# Search among crystals with the half-Heusler structure that contain antimony for a wanted minimum optical phonon frequency

Among 8 crystals with the half-Heusler structure that contain antimony, one with a minimum optical phonon frequency of 162 cm⁻¹ to within 2 cm⁻¹ was sought. Candidates were calculated one at a time with SevenNet-l3i5 in SevenNet 0.13.0.

From earlier calculations, the volume per atom is already known for every candidate. These values are collected below.

```
candidate	volume per atom (Å³)
MnCoSb	16.47
CuPtSb	19.04
TaFeSb	17.61
VFeSb	16.15
MnNiSb	17.06
MnPtSb	20.18
NbFeSb	17.72
MnPdSb	20.32
```

The choice of candidates was guided by earlier results for crystals with the half-Heusler structure that contain antimony, in which those with a larger volume per atom mostly show a lower minimum optical phonon frequency.

To begin, MnPdSb is taken, giving a minimum optical phonon frequency of 126 cm⁻¹. Since the value is below the target, the next choice is NbFeSb, whose volume per atom is smaller at 17.72 Å³. The result is 148 cm⁻¹. Since the value falls short, a candidate with a smaller volume per atom comes next. That is MnNiSb (17.06 Å³), which gives 161 cm⁻¹. This crystal is therefore the one sought, and the search ends here.